To find the biaxial strain in its plane at which TlI (single layer) has a minimum direct gap of 2.70 eV (within 0.01 eV), I did a series of WC runs with FLEUR. These calculations start from structures relaxed earlier with PBE. The set-up only allows runs at 0, +0.5, +1 and +2 %, so I can't check any intermediate values.

A first calculation at 0 % came out at 2.67 eV. The first run used a setting at one end of the range, and its result was too low. That leaves only the settings on one side, so I tried +0.5 % next, which gave 2.70 eV. That falls within the tolerance, so no further runs were needed.